The aim is to determine the share of Ir replaced by Fe for which Ni4Ir5 (I4/mmm) attains a volume per atom of 12.7 Å³, within a tolerance of 0.1 Å³. The calculations are carried out in VASP 6.6.1 with PBEsol. Calculations are available only at the following settings: 0, 40, 60, 80 and 100 %.

The first run, at 100 %, gives 10.8 Å³. At the extreme setting used first, the value was too low. This leaves only the settings on one side to be tried. The run at 80 % gives 11.2 Å³. A linear estimate based on the last two results places the target near 5 %. The closest setting that can be used is 0 %, and it yields 12.7 Å³. With this result inside the tolerance, the search is complete after three runs.

Each of the preceding runs appears below, listed in the order of calculation.

\begin{tabular}{lr}
\hline
share replaced (\%) & volume per atom (Å³) \\
\hline
100 & 10.8 \\
80 & 11.2 \\
0 & 12.7 \\
\hline
\end{tabular}